## Which biaxial strain in the (001) plane gives SiO2 (P1) the in-plane stress I want

This page records a search for the biaxial strain in the (001) plane that brings the in-plane stress of SiO2 (P1) to −0.796 GPa (tolerance 0.090 GPa), using PET-MAD-S 1.6 in UPET. The only settings available for runs are -1, -0.5, +0.5 and +1 %.

At +0.5 % the result is 0.503 GPa. The result so far is too high. Since more stretching needs more tensile stress, I moved to −0.5 %, which gives −0.448 GPa. Drawing a straight line through the last two results puts the target near −0.87 %. So next is −1 %, giving −0.856 GPa. This lies within the tolerance, which ends the search after three runs.

The table below lists every run from this page in the order they were done.

```
strain (%)  in-plane stress (GPa)
0.5                         0.503
−0.5                       −0.448
−1                         −0.856
```